Among 11 crystals that contain germanium, one with a minimum direct gap of 3.37 eV, within 0.10 eV, is sought. Calculations use PBE in CP2K, for one candidate at a time. The following table lists the mean nearest-neighbour distance of the candidates. All values come from earlier calculations.

| candidate | structure | mean nearest-neighbour distance (Å) |
|---|---|---|
| ZrHf2GeO8 | R3m | 2.1475 |
| ScAuGe | half-Heusler | 2.7184 |
| GeSnSb4S8 | Cm | 2.5363 |
| Ge2SiN4 | Cc | 1.7963 |
| Hf2GeN4 | Pm | 1.9589 |
| GeSn2N4 | P2_1/m | 1.9475 |
| GeO2 | P4_32_12 | 1.7713 |
| ZrGeO4 | Pmn2_1 | 1.9690 |
| Ge2Se3S | C2 | 2.3382 |
| ZnGeO2 | Cmmm | 2.0169 |
| SiGeO4 | P2 | 1.6727 |

In earlier results for crystals that contain germanium, the mean nearest-neighbour distance and the minimum direct gap mostly move in opposite directions. A larger mean nearest-neighbour distance thus points to a smaller minimum direct gap. This guides the choice.

ZnGeO2 is calculated first. It gives 0.90 eV. Since the result is too low, GeO2 comes next. Its mean nearest-neighbour distance of 1.7713 Å is smaller. The calculation gives 3.12 eV. The value falls short of the target. A smaller mean nearest-neighbour distance is called for. SiGeO4 has 1.6727 Å and gives 4.08 eV. The search ended without a match. The results so far and the search rule place the wanted crystal at a mean nearest-neighbour distance between 1.6727 Å and 1.7713 Å. No untried candidate falls in that range. The closest result was that of GeO2, at 3.12 eV.